## Selection among crystals that contain tantalum by density of states near the Fermi level

A crystal is sought among 13 crystals that contain tantalum whose density of states near the Fermi level lies within 0.03 states/eV per atom of 1.01 states/eV per atom. The candidates are calculated in turn with PBEsol, run in VASP. The table below gives the mean nearest-neighbour distance of every candidate, taken from earlier calculations.

```
candidate    structure  mean nearest-neighbour distance (Å)
Ti2Ta2NbNi5     P4/mmm                                 2.62
Ta6GeSn           Pm-3                                 2.65
Ta2Nb3C5          C2/m                                 2.21
Ta2CoMo        Heusler                                 2.70
TaVC              P3m1                                 2.08
HfTaC2           P-3m1                                 2.29
Ta2Ga3            P4/m                                 2.63
ZrTaW2Si4           Pm                                 2.53
TaNb3VN5            Cm                                 2.15
TaRuPb2O6       P4/mmm                                 2.12
TaCo3Ru3Mo        P4mm                                 2.57
Ta2W3C5          P-6m2                                 2.20
HfTa2Si6          C222                                 2.59
```

The choice is guided by a trend seen in earlier results for crystals that contain tantalum: where the mean nearest-neighbour distance is larger, the density of states near the Fermi level is mostly higher.

The first candidate is TaVC. Its density of states near the Fermi level comes out as 0.39 states/eV per atom. This is too low, so a crystal with a larger mean nearest-neighbour distance is taken next: ZrTaW2Si4, with 2.53 Å. It gives 0.62 states/eV per atom. The result is below the target. The next candidate should have a larger mean nearest-neighbour distance, and Ta6GeSn (mean nearest-neighbour distance 2.65 Å) gives 1.14 states/eV per atom. Joining the last two results by a straight line gives a mean nearest-neighbour distance of about 2.62 Å for the target. Among those left, Ti2Ta2NbNi5 is closest, at 2.62 Å, and it gives 1.03 states/eV per atom. Since this value is within the tolerance of the target, the crystal is the one sought, found after four runs.